It is to be determined at which biaxial strain in the (001) plane a strain normal to the plane of -2.78 % ± 0.30 % is obtained for Au8SO3 (P-42m). PBEsol calculations are run in Quantum ESPRESSO 7.5 for this. Runs can be performed at the following settings only: -1.6, -0.8, +0.8 and +1.6 %.

At -0.8 %, a value of 1.48 % is found in the first run.

Because a crystal that is stretched in a plane usually gets thinner across it, a value that is too high indicates on which side the next setting should lie. The setting +1.6 % was taken and yielded -2.94 %. Since the tolerance is satisfied, the search stops at this point, after two runs.